At what share of As replaced by P does the lattice parameter a of In2CdSnAs4 (I-42m) come to 5.885 Å, within 0.010 Å? To find out, we ran PBEsol calculations in VASP 6.6.1 at several settings. The settings open to us are 0, 25, 50, 75 and 100 %, and no runs are possible in between.

The first run, at 25 %, gives 6.048 Å. This is too high, and a single run does not tell us which way to go, so a second run is made at 75 %. It gives 5.939 Å. A straight line through the last two runs reaches the target at about 100 %. The nearest available setting is 100 %, and it gives 5.886 Å. This lies within the tolerance of the target, so the search ends here, after three runs.